Calculations with CHGNet 0.3.0 in the chgnet package are used to find the biaxial strain in the (11-20) plane that brings the mean nearest-neighbour distance of MnFe2Si (R-3m) to 2.3668 Å, within 0.0040 Å. Calculations are available only at the following settings: -3, -2, -1 and 0 %.

At 0 %, the first run yields 2.4187 Å. The result is too high, and because stretching a crystal usually moves its atoms apart, the next setting is −1 %. It yields 2.3916 Å. By a linear estimate, the target lies at about −1.9 %. The next run uses the nearest available setting, −2 %, and gives 2.3675 Å. The value falls inside the tolerance around the target, 2.3668 Å, and the search ends.